The pressure at which SiGeSn2 (P-4m2) reaches a given maximum zone-centre phonon frequency without LO shift

Goal: the pressure where SiGeSn2 (P-4m2)'s maximum zone-centre phonon frequency without LO shift comes to 369 cm⁻¹, within 2 cm⁻¹. Calculations are done with PET-MAD-S 1.6 in UPET. Runs are possible only at 0, 1.5, 3, 4.5 and 6 GPa.

The calculation at 0 GPa comes first. It gives 324 cm⁻¹. The first value was too low, and it came from an end setting. Only one direction is open. The next run uses 3 GPa and gives 348 cm⁻¹. A linear estimate from the last two runs gives about 5.6 GPa. The closest setting we can use is 6 GPa. The result is 369 cm⁻¹. This is within the tolerance of the target value. We stop here after three runs.